Calculations with PBE+D3(BJ) in VASP are used to find the biaxial strain in the (0001) plane at which the mean nearest-neighbour distance of NbWSe2S2 (P3m1) comes to 2.4846 Å, allowing a deviation of 0.0010 Å. Calculations can be performed only at the following settings: 0, +1, +2 and +3 %.

The search begins at 0 %, where the value obtained is 2.4781 Å. The next run uses +2 % and gives 2.4924 Å. This setting was chosen because the value so far was too low, and stretching a crystal usually moves its atoms apart. According to a straight line through the last two points, the target lies at about +0.9 %. Of the available settings, +1 % is nearest. It yields 2.4851 Å. It agrees with the target of 2.4846 Å within the tolerance, which concludes the search.